The question is at which pressure the lattice parameter c of Si4Ge2SnC3 (R3m) reaches 44.300 Å, within 0.020 Å, and GFN1-xTB calculations in tblite 0.8.0 are used to find it. We can run the calculation at 0, 2, 4, 6 and 8 GPa and at no other setting.

At 0 GPa, the first result is 44.474 Å. Because pressure usually shortens the lattice parameters, a result that is too high points toward 4 GPa. Running that setting gives 44.248 Å. The target is bracketed by the runs at 0 GPa and 4 GPa. Trying 2 GPa, which lies between the two, gives 44.360 Å. Since 2 GPa and 4 GPa are neighbours and their results fall on either side of 44.300 Å, there is no setting left between them to try. Neither is within the tolerance, so the best we can report is 4 GPa with 44.248 Å, along with a linear estimate of about 3.1 GPa for where the target would be reached.